**Finding a crystal with a wanted c-axis phonon-limited resistivity at 300 K among crystals that contain zirconium**

Target: a c-axis phonon-limited resistivity at 300 K of 56.86 μΩ cm, within 2.00 μΩ cm, among 11 crystals that contain zirconium. Candidates are computed one by one using PBEsol in the unnamed code. Earlier calculations give the Fermi velocity of each candidate:

```
candidate  structure  mean Fermi velocity (×10⁵ m/s)
ZrMoC2         P-6m2                           4.252
ZrHfCN           R3m                           8.489
ZrTaCN           R3m                           7.640
ZrVC             R3m                           3.072
MgZr3         I4/mmm                           2.642
ZrVC2           R-3m                           4.098
ZrAs       NiAs type                           4.199
ZrHfB2        P4/mmm                           6.616
ZrAu2         I4/mmm                           2.479
ZrNbN2         P-6m2                           4.322
ZrTaGe2         R-3m                           4.515
```

Earlier results show that, for crystals that contain zirconium, the c-axis phonon-limited resistivity at 300 K is mostly lower when the Fermi velocity is higher. This guides which candidate comes next.

The search begins with ZrTaGe2, at 45.85 μΩ cm. Too low. Next is ZrVC, with the lower Fermi velocity of 3.072 ×10⁵ m/s, giving 29.47 μΩ cm. The result for ZrVC went against the expected trend, so factors besides the Fermi velocity matter. The search goes on. Since the value is too low, we pick ZrAu2 with its lower Fermi velocity (2.479 ×10⁵ m/s) and obtain 74.16 μΩ cm. A straight line through the last two results puts the target at a Fermi velocity of about 2.709 ×10⁵ m/s. Closest among those left is MgZr3 (2.642 ×10⁵ m/s), which gives 55.88 μΩ cm. This lies close enough to the target of 56.86 μΩ cm, which makes this crystal the answer.